Finding the strain along [1-100] under uniaxial stress that gives NaCoO2 (R-3m) a chosen band gap

Our question is at what strain along [1-100] under uniaxial stress the band gap of NaCoO2 (R-3m) reaches 0.78 eV, allowing a tolerance of 0.01 eV. To answer it, we run calculations with PBEsol in FLEUR MaX-R8.1. The structures used here were not relaxed with the same method but had been relaxed beforehand with r2SCAN. Only 0, +0.8, +1.6 and +2.4 % are available as settings for the runs, and any answer must be chosen from among them.

We begin with a first run at 0 %, which gives 0.85 eV. Since the first run sat at the edge of the available settings and its value was too high, all remaining candidates lie on one side. Of these, +0.8 % comes next, and it gives 0.82 eV. The last two runs define a straight line that crosses the target at around +1.87 %. At +1.6 %, the closest setting to that, the result is 0.79 eV. This is close enough to 0.78 eV to count as a match, so no further runs are needed. In total we made three runs.

The following table sums up each run discussed so far, starting with the earliest.

```
strain (%)	band gap (eV)
0	0.85
0.8	0.82
1.6	0.79
```